This search looks for the biaxial strain in the (001) plane that gives K4Ag2BiAs (Amm2) a band gap of 0.998 eV, with a tolerance of 0.005 eV. All runs use PBEsol in Quantum ESPRESSO. Runs are available only at -1.5, 0, +1.5 and +3 %.

The first run, at 0 %, gives 0.989 eV.

The first value falls short of the target. A run at -1.5 % is needed to show the direction and yields 1.012 eV. Between the adjacent settings -1.5 % and 0 %, the result passes the target of 0.998 eV. Both values miss the tolerance. The best available is 0 %, giving 0.989 eV. Interpolating linearly, the target would be reached at about -0.6 %.